## Adjustment of strain along [001] under uniaxial stress to obtain a given transverse strain in Bi2SeO2 (I4/mmm)

The search described here concerns the strain along [001] under uniaxial stress at which the transverse strain of Bi2SeO2 (I4/mmm) attains 0.14 %, allowing a deviation of 0.03 %. It relies on calculations with PBE, run in Quantum ESPRESSO. Results can be obtained at -1.5, -0.75, +0.75 and +1.5 %, and at no other settings.

A first calculation is carried out at -1.5 % and returns 0.28 %. The result so far is too high. The relation that a crystal that is stretched in one direction usually shrinks across it determines the side on which the search continues, and the calculation at +0.75 % yields -0.13 %. A straight line fitted to the last two values meets the target at approximately -0.73 %. The run at -0.75 %, the setting closest to this estimate, returns 0.14 %. With this result the target of 0.14 % is met within the tolerance, and the search is complete.